Share of Sb replaced by Bi required for a target lattice parameter b of Li3Sb (Fm-3m)

Target: a lattice parameter b of 4.6431 Å for Li3Sb (Fm-3m), within 0.0060 Å, set by share of Sb replaced by Bi. Runs use PBEsol in GPAW. The accessible settings are limited to 0, 33.3, 66.7 and 100 %.

First run: 0 %, with 4.6045 Å. The first run sat at one end of the settings and fell short of the target. Only one side is left to search, so 66.7 % comes next, with 4.6830 Å. The last two runs, joined by a straight line, reach the target at about 33 %. The run at 33.3 %, the nearest setting, yields 4.6432 Å. The result is within the tolerance, so the search stops here, after three runs.